### Selection of a crystal by minimum direct gap from crystals that contain gallium

The search concerns 12 crystals that contain gallium, of which one with a minimum direct gap of 2.735 eV (within 0.100 eV) is wanted. Each minimum direct gap is calculated separately with r2SCAN+rVV10 in VASP 6.6.1.

Each candidate is listed below with its mean atomic mass, known in advance.

```
candidate,mean atomic mass (u)
GaAlN2 (P3m1),31.18
Ga3In3WO12 (R3),48.92
GaInTeSe (P-6m2),97.78
GaBN2 (Pmma),27.14
Al2GaSb3 (Imm2),81.49
AlGa5N6 (R3),38.30
AlGaAu2S4 (I-4),77.36
Ga2HgS4 (I-4),66.90
GaN (P-6m2),41.87
Ga2AsP (P-4m2),61.34
Ga2SbAs (Pmn2_1),84.03
AlGa2SbP2 (P3m1),58.36
```

For crystals that contain gallium, a higher mean atomic mass has mostly been found together with a smaller minimum direct gap. The next candidate is chosen on this basis. The search starts with Ga2HgS4, giving 2.066 eV. As the value is too low, AlGa2SbP2 is calculated next, its mean atomic mass being lower at 58.36 u. The result is 0.158 eV. The value obtained for AlGa2SbP2 does not follow the expected tendency and moves away from the target. The mean atomic mass alone is thus not decisive, and the search proceeds. As the value is too low, GaAlN2 is calculated next, its mean atomic mass being lower at 31.18 u. The result is 3.377 eV. The last two results, joined by a straight line, suggest a mean atomic mass of about 36.60 u. Among those left, AlGa5N6 (38.30 u) is closest, and it gives 2.720 eV. This crystal matches the target of 2.735 eV, and the search is stopped.